Among 12 crystals that contain indium, we look for a band gap of 2.2 eV, within 0.2 eV. Calculations with HSE06 in the unnamed code test the candidates one after another. Before these calculations, the crystal structures had been relaxed with another method, PBE. We already have the mean atomic mass for all candidates:

<table>
<tr><th>candidate</th><th>structure</th><th>mean atomic mass (u)</th></tr>
<tr><td>ScAlIn2N4</td><td>Pmm2</td><td>44.7</td></tr>
<tr><td>ScAl2InO6</td><td>P-3m1</td><td>31.0</td></tr>
<tr><td>Ga3In2Sb5</td><td>C2</td><td>104.8</td></tr>
<tr><td>ScInCu2O4</td><td>P-3m1</td><td>43.9</td></tr>
<tr><td>GaInSbAs</td><td>R3m</td><td>95.3</td></tr>
<tr><td>GaIn3N4</td><td>P-43m</td><td>58.8</td></tr>
<tr><td>AlGaIn2Se3S3</td><td>P1</td><td>65.9</td></tr>
<tr><td>YAlIn2N4</td><td>Pmm2</td><td>50.2</td></tr>
<tr><td>ScInSi2O7</td><td>C2</td><td>29.8</td></tr>
<tr><td>AlInP2</td><td>R3m</td><td>50.9</td></tr>
<tr><td>YScInN3</td><td>P3m1</td><td>48.5</td></tr>
<tr><td>YSc2Al2InN6</td><td>P1</td><td>36.0</td></tr>
</table>

A rule from earlier results applies to crystals that contain indium. Those with a higher mean atomic mass mostly have a smaller band gap. So the mean atomic mass guides the choice. The first candidate is GaIn3N4. Its band gap comes out at 0.8 eV. This falls short. A lower mean atomic mass should help, so YSc2Al2InN6 is tried. Its mean atomic mass is 36.0 u, its result 3.5 eV. A straight line through the last two results puts the target at a mean atomic mass of about 47.0 u. Of those left, YScInN3 comes nearest, at 48.5 u. It gives 2.2 eV. This is within the tolerance. It is the crystal we were looking for.